Among 13 crystals of space group Pmm2, one with an effective electron mass of 0.81 mₑ, within 0.03 mₑ, is sought. Each candidate gets a separate PBE calculation in VASP. The band gap of every candidate is known from earlier calculations:

```
candidate,band gap (eV)
YSc3Ga2N6,0.9
Na3LiC4,3.3
Ba2Li2AsP,0.6
SrHf2PbO6,3.3
ScTaSn2O6,1.7
HfTiGe2O6,1.6
AlIn3P4,1.0
Mg2TiSnO6,2.3
MgZn3S4,2.3
Al6AsP5,1.4
CaCdAsBr,1.1
Sc5In3N8,0.9
SiGe3Sn4O16,1.0
```

Within crystals of space group Pmm2, earlier results indicate that the effective electron mass is mostly larger where the band gap is larger. This guides which candidate comes next. Candidate one is AlIn3P4, at 0.09 mₑ. A larger band gap should raise the result, so Na3LiC4 (3.3 eV) follows and gives 0.81 mₑ. This crystal fits the target, and no further candidates are needed.